We want to find the share of P replaced by As at which the bulk modulus of GaP (zinc blende) reaches 73.75 GPa, within 0.70 GPa. To answer this, we run calculations with PET-OMAD-S in UPET. Only the settings 0, 25, 50, 75 and 100 % are open to us for calculations.

At 75 %, our first run yields 66.86 GPa.

We are below the target but cannot yet tell which way to go, so we run at 25 % as well. This gives 73.54 GPa.

This lies within the tolerance of the target, so the search ends after two runs.